Our task concerns Si3Ge3N8 (Pm). We look for the share of Si replaced by Sn at which its formation energy is −0.01 eV/atom, within 0.04 eV/atom. The calculations use PBE and run in Quantum ESPRESSO. Only the following settings can be chosen for a run: 0, 33.3, 66.7 and 100 %.

At 100 %, the first calculation yields 0.20 eV/atom.

The first run sat at one end of the range of settings, and its result came out too high. That leaves settings on one side only. The next run, at 33.3 %, gives −0.27 eV/atom.

The last two runs define a straight line. That line hits the target near 70 %. We run at 66.7 %, the nearest setting, and obtain −0.03 eV/atom.

This is within the tolerance. So the search stops here.